Among 9 crystals of space group P4/nmm, we look for one whose formation energy equals -1.39 eV/atom to within 0.04 eV/atom. The formation energy is calculated with SCAN in VASP, one candidate after another.

For each candidate the mean atomic mass is already known, as the following table shows.

| candidate | mean atomic mass (u) |
|---|---|
| TiMo2N | 63.44 |
| TiTaSi | 85.63 |
| TaPt | 188.01 |
| TaVSi | 86.66 |
| TaRh | 141.93 |
| TiPdGe | 75.64 |
| CsLiSe | 72.94 |
| TiVN | 37.61 |
| HfTaSi | 129.17 |

Among crystals of space group P4/nmm, a higher mean atomic mass has mostly gone together with a higher formation energy in earlier results. We use this trend to decide which candidate to try next. We start with TaVSi, whose formation energy comes out as -0.20 eV/atom. Since the result is too high, TiVN comes next. Its mean atomic mass of 37.61 u is lower. The calculation gives -1.38 eV/atom. That falls within the tolerance, so the search ends here with this crystal after two runs.